A target density of states near the Fermi level for HfPtTe2Se2 (P2/m): search over the pressure

The task is set for HfPtTe2Se2 (P2/m). At which pressure does its density of states near the Fermi level come to 0.23 states/eV per atom, within 0.01 states/eV per atom? Calculations with r2SCAN+D3(BJ) in VASP 6.6.1 are used to answer this. Available settings: 0, 1, 2 and 4 GPa. No other settings can be run.

The search is started at 0 GPa. The result is 0.15 states/eV per atom.

Too low a value was returned by the first run. That run had been made at an extreme setting. For this reason the remaining candidates all lie on one side, and 1 GPa is taken next. The result is 0.18 states/eV per atom.

The last two runs are joined by a straight line. It meets the target at about 2.7 GPa. At 2 GPa, the nearest setting, 0.20 states/eV per atom is found.

From a linear estimate, the target is expected near 3.5 GPa. So 4 GPa is used, as the closest setting. The result is 0.23 states/eV per atom.

This is within the tolerance, and the search ends.

The table below lists each run from the text above. The order is that in which the runs were made.

```
pressure (GPa)  DOS within 0.2 eV of the Fermi level (states/eV per atom)
0                                                                    0.15
1                                                                    0.18
2                                                                    0.20
4                                                                    0.23
```